## Screening crystals that contain sulfur for a target mean nearest-neighbour distance

PBE+D3(BJ) calculations in SIESTA 5.4.2, done one candidate at a time, are used to find which of 12 crystals that contain sulfur has a mean nearest-neighbour distance within 0.010 Å of 2.698 Å. The mean atomic mass of each candidate is already known and is listed below.

```
candidate	mean atomic mass (u)
Sb2S3 (C2/m)	67.9
ZnS (P6_3mc)	48.7
SnS2 (CdI2 type)	60.9
In2HgS4 (spinel)	79.8
Cd6Te4SeS (C222)	108.0
Hg6Te4SeS (C222)	152.1
Mg4Cd2Te3Se2S (Cm)	74.6
Zn6Te4SeS (C222)	84.5
SnSeS (Cm)	76.6
MgZnCdS2O (Cmc2_1)	47.0
ZnHgS2 (P3m1)	82.5
ZnCdSeS (P3m1)	72.2
```

Earlier results for crystals that contain sulfur show that those with a higher mean atomic mass mostly have a larger mean nearest-neighbour distance, and we use this to guide the choice. SnS2 is the first candidate. Its result is 2.607 Å. Because the last result is too low, the next choice is SnSeS, a crystal with a higher mean atomic mass (76.6 u). It gives 2.656 Å. We next take Zn6Te4SeS, whose mean atomic mass of 84.5 u is closest to the linear estimate of 90.1 u from the last two results. It gives 2.527 Å. With Zn6Te4SeS, the result moved the wrong way. The rule of thumb is only a rough guide, and the mean atomic mass is not all that matters. We carry on. Since the result is below the target, the next candidate should have a higher mean atomic mass. We choose Cd6Te4SeS (108.0 u), which gives 2.704 Å. That is within the tolerance, so the search ends with this crystal.